This part of the work searches over pressure for Si3GeO8 (Pmmm) until its band gap matches 4.375 eV to within 0.030 eV, using PBEsol calculations in VASP. Runs are only possible at 0, 5, 10 and 15 GPa.

First up is the run at 0 GPa, which gives 3.892 eV. A value that is too low from the very end of the range narrows things down to one side. Our next run therefore used 10 GPa, and it returned 4.364 eV. With that inside the tolerance, we can stop. The search used two runs altogether.